Adjustment of the shear strain between [11-20] and [0001] to reach a chosen minimum direct gap for BN (P6_3/mmc)

This workflow searches for the shear strain between [11-20] and [0001] that brings the minimum direct gap of BN (P6_3/mmc) to 5.117 eV (tolerance 0.010 eV). Each run is an r2SCAN+rVV10 calculation in the unnamed code. Only the settings 0, +1.2, +2.4 and +3.6 % are available for runs in this workflow.

We start at 0 %, which gives 5.179 eV. The first run used a setting at the end of the available range, and its result was too high. Only settings on one side therefore remain, and the next to try is +1.2 %, which gives 5.178 eV. This moves towards the target without reaching it. Continuing in the same direction, +2.4 % gives 5.159 eV. Still short of the target, although the direction was correct. A run further on, at +3.6 %, returns 5.093 eV. Neither +2.4 % nor +3.6 % gives a result within the tolerance, although the target of 5.117 eV lies between their values and no setting exists between them. The best available is +3.6 % with 5.093 eV. By straight-line interpolation, the target would be reached at about +3.2 %.